Finding the strain along [001] under uniaxial stress that gives SrSnO3 (cubic perovskite) a target volume per atom

For SrSnO3 (cubic perovskite) we ask which strain along [001] under uniaxial stress gives a volume per atom of 13.54 Å³ within 0.01 Å³. The answer comes from a series of rigid-ion Morse calculations carried out in LAMMPS. We can only run the calculation at the following settings: -2, -1, 0, +1 and +2 %.

The first run, at 0 %, gives 13.46 Å³. At this point the value is too low. Recall that stretching a crystal usually gives it more volume. Following this, we move to +2 %, which gives 13.61 Å³. A linear estimate from the last two runs puts the target near +1.1 %. We run at +1 %, the closest available setting, and get 13.54 Å³. This is close enough to 13.54 Å³, so the search is complete after three runs.